Among 10 crystals of space group Pmmm, one with a density of states near the Fermi level of 1.0 states/eV per atom to within 0.1 states/eV per atom is sought. Each candidate in turn is calculated with RPBE in SIESTA. All structures used here had first been relaxed with PBE.

Below, each candidate is listed with its mean atomic mass, which is already known.

```
candidate,mean atomic mass (u)
NiPtW2,155.36
NbAlB4,27.19
MnZnPd2,83.29
NiAgW2,133.56
Fe2CoNi,57.33
ScAlB4,19.20
HfTaV2Si4,71.71
TiAlB4,19.68
HfAlB4,41.45
ZrAlB4,26.91
```

For crystals of space group Pmmm, previous results indicate that the density of states near the Fermi level is mostly higher where the mean atomic mass is higher. The search uses this to select candidates.

1. The search starts with ZrAlB4, which gives 0.2 states/eV per atom.
2. The result is too low. The next candidate therefore has a higher mean atomic mass: NiAgW2, at 133.56 u, which gives 1.1 states/eV per atom.

The result agrees with 1.0 states/eV per atom within the tolerance, which identifies this crystal as the one sought.